I looked for a crystal among 12 crystals of space group P-6m2 that contain oxygen with a density of 3.98 g/cm³, give or take 0.10 g/cm³. Each candidate was calculated in turn with MACE-MPA-0 in MACE. I had the mean atomic mass for every candidate beforehand. Here it is:

```
candidate  mean atomic mass (u)
ZnIn2GeO6                    46
Mg3ZnO4                      25
K6CO                         33
MgIn2GeO6                    42
K2NbAuO4                     54
ZnIn2SiO6                    42
ZnIn2SnO6                    51
Li2NbCuO4                    29
ZnIn2PbO6                    60
La2AlBiO6                    61
Na2SnPbO4                    54
La2MoN2O2                    62
```

Earlier results for crystals of space group P-6m2 that contain oxygen show that those with a higher mean atomic mass mostly have a higher density. I used this to guide the choice. The search starts at La2AlBiO6, whose density is 6.31 g/cm³. Since the result is above the target, I picked MgIn2GeO6, with a lower mean atomic mass of 42 u. Its result is 5.70 g/cm³. To bring the value down I chose Li2NbCuO4, with a lower mean atomic mass (29 u). It gives 4.14 g/cm³. A straight line through the last two results puts the target at a mean atomic mass of about 28 u. The nearest candidate left is Mg3ZnO4 (25 u), and it gives 3.69 g/cm³. After four runs, the search ends without a match. Going by the results so far and the rule I used to pick candidates, the crystal I am after should have a mean atomic mass between 25 u and 29 u, but none of the untried candidates falls in that range. The closest I got was Li2NbCuO4, at 4.14 g/cm³.